### Matching a desired band gap within crystals that contain selenium

The question is which of 13 crystals that contain selenium has a band gap of 0.396 eV, within 0.040 eV. Candidates were calculated one after another with PBE using Quantum ESPRESSO 7.5.

Earlier calculations have provided the formation energy for each candidate. These values are given below.

| candidate | structure | formation energy (eV/atom) |
|---|---|---|
| NaLiLa2Se4 | P4/mmm | −1.664 |
| Cd3TeSeS | Cm | −0.554 |
| Y2Te2Se | P-6m2 | −1.385 |
| Mg2Zn3Te4Se | R3m | −0.642 |
| BaCdSeO | Cmcm | −1.538 |
| CuSe2 | Pnnm | −0.087 |
| Zn7HgSeS7 | Pm | −0.698 |
| NaSbSeS | R3m | −0.640 |
| Ca2Hg2SeC | P-6 | −0.097 |
| CuSe | P6_3/mmc | −0.122 |
| ZnIn2Se4 | I-4 | −0.598 |
| ZnCd4Hg3Se8 | Cm | −0.460 |
| GaIn3Se3S3 | P1 | −0.473 |

Earlier results for crystals that contain selenium show that those with a higher formation energy mostly have a smaller band gap. This relation was used to guide the choice of candidates.

The search was begun with CuSe2, for which 0.000 eV was obtained.

This result is too low, so a candidate with a lower formation energy was taken next: Cd3TeSeS, with a formation energy of −0.554 eV/atom. It gave 0.406 eV.

The search was accordingly concluded, this crystal being the one that was looked for.